Which thickness of a hydrogen-capped film with (110) faces gives SiGe (zinc blende) an electron affinity of 3.335 eV, within 0.030 eV? Each run is a PBE calculation in VASP. Only the settings 4, 6, 7.9 and 9.9 Å are open for runs.

Starting at 9.9 Å, the result is 3.417 eV.

First run at an extreme setting: the value is too high. All remaining settings lie on one side of it. Next is 6 Å, with a result of 3.183 eV.

The target sits between 6 Å and 9.9 Å, so 7.9 Å is next. Result: 3.329 eV.

That lies close enough to the target of 3.335 eV, and the search stops here after three runs.